Looking through point defects in crystals that contain tungsten for a set value of change in volume per atom

We have 14 point defects in crystals that contain tungsten and want the one whose change in volume per atom is 0.6 %, give or take 0.1 %. Using r2SCAN in VASP, we compute the change in volume per atom candidate by candidate. We start from known values. Earlier calculations give the following distances to the site's neighbours:

| candidate | crystal structure | defect | mean distance to neighbours (Å) |
|---|---|---|---|
| WPbO4 | P2_13 | V-doped, cell of 24 atoms | 1.723 |
| WMoO6 | P4/nmm | Ta-doped, cell of 32 atoms | 1.926 |
| CrW2MoC4 | Pmm2 | 25% Re | 2.182 |
| Sr2NiWO6 | I4/m | 8.33% N | 1.887 |
| Nb2WMo | P2/m | 25% Sc | 2.834 |
| Al5AgWMo | P4/mmm | In-doped, cell of 32 atoms | 2.802 |
| CoWP | Pnma | Re-doped, cell of 24 atoms | 2.741 |
| TaWCN | Pmm2 | 25% Nb | 2.244 |
| WMo3N4 | P-3m1 | Ti-doped, cell of 32 atoms | 2.198 |
| ZrWS4 | Pc | 12.5% Sb | 3.039 |
| TaW5N6 | P3m1 | 5.56% O | 2.173 |
| TaW2MoN4 | Amm2 | 12.5% C | 2.200 |
| WMo2Si6 | C222 | Ta-doped, cell of 36 atoms | 2.632 |
| WB3 | R-3m | 12.5% V | 2.299 |

For point defects in crystals that contain tungsten, earlier results suggest a simple rule: a larger distance to the site's neighbours mostly means a larger change in volume per atom. We follow it here. Starting with CrW2MoC4 with 25% Re, we get -0.7 %. Since the result is below the target, we pick WB3 with 12.5% V, with a larger distance to the site's neighbours of 2.299 Å. Result: -0.9 %. WB3 with 12.5% V does not follow the rule of thumb, as its result lies further from the target. So the distance to the site's neighbours alone does not settle it, and we continue. Since the result is below the target, we pick Ta-doped WMo2Si6, with a larger distance to the site's neighbours of 2.632 Å. Result: 0.6 %. This is the crystal we were looking for, found after three runs.